# A crystal with a chosen band gap among crystals that contain indium

I ask which of 11 crystals that contain indium has a band gap of 0.629 eV, within 0.060 eV, and calculate the band gap for one candidate at a time with r2SCAN+D3(BJ) in GPAW. Before these calculations I relaxed the crystal structures with a different method, r2SCAN. The table below gives the known mean atomic mass of all candidates.

| candidate | mean atomic mass (u) |
|---|---|
| Al2InAsP2 (Cm) | 50.94 |
| In4SbAsP2 (P-4m2) | 89.74 |
| In2Pb (antifluorite) | 145.61 |
| AlInB2Sb4 (P-4m2) | 81.31 |
| Ga3InCd2S8 (C2) | 57.52 |
| In5As2P3 (C2) | 81.69 |
| Ga5InP6 (P3m1) | 54.11 |
| AlIn3SbAs2P (Amm2) | 84.25 |
| Ga2In2SbAsP2 (Cm) | 78.46 |
| In6AsP5 (Cm) | 76.56 |
| In2SeS2 (Imm2) | 74.55 |

The choice is guided by a trend seen earlier for crystals that contain indium. Where the mean atomic mass is higher, the band gap is mostly smaller.

A first calculation, for Al2InAsP2, gives a band gap of 1.842 eV. Too high. I therefore pick In4SbAsP2, whose mean atomic mass is higher at 89.74 u, and obtain 0.205 eV. From the last two results, a straight line points to a mean atomic mass of about 79.69 u. I take Ga2In2SbAsP2, whose mean atomic mass of 78.46 u is the closest remaining, and get 0.189 eV. This goes against the rule: Ga2In2SbAsP2 lies further from the target than before. So mean atomic mass alone does not settle the matter, and I continue. Since the result lies below the target, I choose a candidate with a lower mean atomic mass. It is Ga3InCd2S8 (57.52 u), and the result is 1.516 eV. Drawing a straight line through the two latest results, I expect the target at a mean atomic mass of roughly 71.52 u. Among those left, In2SeS2, at 74.55 u, is nearest, and I obtain 0.642 eV. So this is the crystal the search was meant to find.